**Candidates from crystals that contain rubidium with a required band gap**

We look for a crystal among 12 crystals that contain rubidium whose band gap is 2.20 eV, to within 0.10 eV. Each candidate is calculated in turn with PBEsol, using GPAW.

For each candidate, the volume per atom is already known from previous calculations. The values are:

```
candidate	structure	volume per atom (Å³)
RbCrCuN2	P-4m2	15.6
Rb2KAsCl3F3	Fmm2	24.8
RbBSe3	P2_1/c	26.3
CsRbPdBr6	F-43m	31.7
Cs3Rb	Fm-3m	101.3
CsRb3	Fm-3m	89.9
RbNaO	P4/nmm	22.4
Rb2OsBr3Cl3	Fmm2	28.7
Rb2Pd3S4	Fmmm	24.2
Rb2TiCu2S4	P4_2/mcm	22.3
Rb2KScF6	Fm-3m	18.2
CsRb	CsCl type	95.6
```

The choice of candidates is guided by earlier results for crystals that contain rubidium, in which a larger volume per atom mostly came with a smaller band gap.

For Rb2KScF6, the first crystal calculated, the result is 6.52 eV.

Since the value is too high, the next candidate is CsRb, with a larger volume per atom of 95.6 Å³. Its result is 0.00 eV.

Since the value is too low, the next candidate is CsRbPdBr6, with a smaller volume per atom of 31.7 Å³. Its result is 0.50 eV.

This is too low, so a crystal with a smaller volume per atom is next: Rb2TiCu2S4, whose volume per atom is 22.3 Å³. It gives 1.60 eV.

Taken together, the results and the search rule indicate that the wanted crystal should have a volume per atom in the range from 18.2 Å³ to 22.3 Å³. None of the untried candidates has a volume per atom in this range, so the search stops here. Of all crystals computed, Rb2TiCu2S4 came closest, with 1.60 eV.